At what share of Te replaced by Se does the density of Ti2Te2C (I4/mmm) come to 5.1 g/cm³, within 0.1 g/cm³? The runs below, done with rev-vdW-DF2 in Quantum ESPRESSO, answer this. I should say that runs are possible at 0, 25, 50, 75 and 100 % and at nothing in between.

At 50 %, the first calculation gave 4.9 g/cm³.

That is too low, and from one run alone it isn't clear which way to go, so the second run was at 100 %. It gave 4.6 g/cm³.

A linear estimate from the last two runs gives about 17 %. The next run was therefore at 25 %, the nearest available setting, with a result of 5.2 g/cm³.

This result is close enough to 5.1 g/cm³, so no further runs are needed. The search took three runs in total.